At which biaxial strain in the (001) plane does the density of TaAgO3 (cubic perovskite) reach 8.983 g/cm³, within 0.020 g/cm³? We answer this with calculations using r2SCAN in VASP. Only a fixed set of settings is available. These are -3, -2, -1 and 0 %.

At -2 %, the first run gives 9.267 g/cm³. The result so far is too high. We know that stretching a crystal usually lowers its density. So the next run uses 0 %. It gives 8.989 g/cm³. The tolerance is met. The search took two runs in total.